In this part I wanted to find out at which biaxial strain in the (001) plane the maximum zone-centre phonon frequency without LO shift of BaCu2S2 (I4/mmm) reaches 313.40 cm⁻¹, within 1.00 cm⁻¹. To answer this I ran calculations with PBEsol in Quantum ESPRESSO 7.5. My calculations are limited to the settings -3, -1.5, 0, +1.5 and +3 %.

I began with a run at 0 %, which gave 301.99 cm⁻¹.

Since the result was too low and a single run did not show the direction, I ran a second calculation at -3 %, which gave 312.98 cm⁻¹. The result is within the tolerance, which ended the search after two runs.